Finding the strain along [100] under uniaxial stress at which Sc2AlGaO6 (Cm) reaches a target transverse strain

To answer at which strain along [100] under uniaxial stress the transverse strain of Sc2AlGaO6 (Cm) reaches 0.450 % within 0.040 %, runs with PBEsol in VASP are carried out. Within this work, runs are possible at -1.5, -0.75, +0.75 and +1.5 % and at no other settings.

At +1.5 %, the first run yields -0.420 %. It is known that a crystal that is stretched in one direction usually shrinks across it. With the present value too low, the next run therefore uses +0.75 %, which yields -0.212 %. According to a linear estimate from the last two runs, the target lies near -1.64 %. The closest available setting, -1.5 %, gives 0.434 %. The tolerance is satisfied at this point, which concludes the search.